At which biaxial strain in the plane normal to [001] does the volume per atom of ZnCu2GeS4 (I-4) come to 17.80 Å³, within 0.03 Å³? Runs with PBEsol in the unnamed code were made to find out. Only the settings -3.05, -3.04, -2.12 and 0 % were available for the runs.

At −3.05 %, the first run gave 17.71 Å³.

Because stretching a crystal usually gives it more volume and the value so far was too low, the setting −3.04 % was tried next. It gave 17.72 Å³.

The direction was right but the step too short. The next run, at −2.12 %, gave 17.86 Å³.

Neither −3.04 % nor −2.12 %, adjacent among the available settings, gave a result within the tolerance, although 17.80 Å³ lay between their results. Interpolating linearly between the two suggested about −2.514 %. The better result came from −2.12 %, with 17.86 Å³.